At which pressure does the lattice parameter c of Sr2TiO4 (I4/mmm) come to 12.495 Å, within 0.010 Å? We answered this with WC calculations in SIESTA 5.4.2. Only 0, 2, 4, 6 and 8 GPa are available as settings for the runs.

Starting at 6 GPa, we obtain 12.383 Å.

The current result is too low. Because pressure usually shortens the lattice parameters, the search moved to 2 GPa, which gave 12.489 Å. This is within the tolerance, and the search ends.